### Which of the crystals of space group Pmm2 has the wanted band gap?

We look for a crystal among 12 crystals of space group Pmm2 whose band gap is 3.488 eV, within 0.100 eV. The band gap is calculated with HSE06, using VASP, for one candidate after the other. The crystal structures were relaxed beforehand with r2SCAN, a different method from the one used for these calculations.

The table below lists the mean atomic mass of each candidate, which is already known.

```
candidate	mean atomic mass (u)
MgZn5S6	45.30
CaPbPBr	89.54
Sr2TiSnO6	43.78
KScTi2O6	27.58
Al4As2PN	37.84
GaIn3P4	67.26
TiSi2Ge4SnO16	32.05
Ba2ZrTiO6	50.97
NiIrSi2	76.77
Zn4SeS3	54.58
GaIn3As4	89.23
GaIn3Sb4	112.65
```

Among crystals of space group Pmm2, earlier results suggest that the band gap is mostly smaller when the mean atomic mass is higher. The search makes use of this trend. For Sr2TiSnO6, the first candidate, the calculated band gap is 3.669 eV. The value lies above the target. We therefore choose a crystal with a higher mean atomic mass, namely MgZn5S6 (45.30 u), which gives 3.507 eV. This result meets the tolerance, so this crystal is the one we wanted.